## The formation energy across crystals that contain niobium and how to locate a target value

Here we search 11 crystals that contain niobium for a formation energy of −2.66 eV/atom within 0.09 eV/atom. We run LDA calculations in the unnamed plane-wave code, one candidate after the other. For every candidate we already know the mean atomic mass, as the following table shows.

```
candidate            mean atomic mass (u)
NbO2 (Pa-3)                         41.63
Nb2O5 (Pbam)                        37.97
K2TaNbO6 (I4mm)                     44.80
YNbCd2O6 (Fm-3m)                    50.26
Nb2VB3 (I4/mmm)                     44.86
Li2TaNbO6 (P4/mmm)                  38.37
LaNbGe2O8 (I-4m2)                   42.09
NbSe (NiAs type)                    85.94
TiNbW2Se4S4 (P-6m2)                 79.38
ZrNbSiN (R3m)                       56.56
ScNbSiGeO8 (I-4m2)                  30.55
```

We can use what is known about crystals that contain niobium. In earlier results, those with a higher mean atomic mass mostly had a higher formation energy, and we choose the next candidate accordingly. Our first calculation is for ZrNbSiN, with a result of −1.06 eV/atom. To bring the result down, we pick a crystal with a lower mean atomic mass, namely ScNbSiGeO8 at 30.55 u. The calculation gives −2.95 eV/atom. The linear estimate gives a mean atomic mass of about 34.54 u. The nearest candidate left is Nb2O5, whose mean atomic mass is 37.97 u, and its result is −2.85 eV/atom. From the last two results, a straight line suggests a mean atomic mass of roughly 52.07 u. Among the candidates still open, YNbCd2O6 is closest with 50.26 u. It gives −2.13 eV/atom. A linear estimate from the last two results points to a mean atomic mass near 41.21 u. The closest remaining candidate is NbO2 (41.63 u), which gives −2.71 eV/atom. This result agrees with −2.66 eV/atom within the tolerance, and the search ends with this crystal after five runs.